The aim is a band gap of 1.339 eV (tolerance 0.010 eV) for ScInN2 (R3m), to be reached by varying the pressure. Calculations use LDA in GPAW. Prior relaxation of the structures used PBEsol. No setting other than 0, 2.5, 5 and 10 GPa can be sampled.

The search begins at 10 GPa, with a result of 1.495 eV. The first run used a setting at one end of the available range and gave a value above the target, so only settings on one side remain. The next run, at 5 GPa, gives 1.396 eV.

A straight line through the last two runs reaches the target at about 2.1 GPa. The nearest available setting, 2.5 GPa, gives 1.342 eV. The run at 2.5 GPa gives 1.342 eV, which meets the target of 1.339 eV after three runs.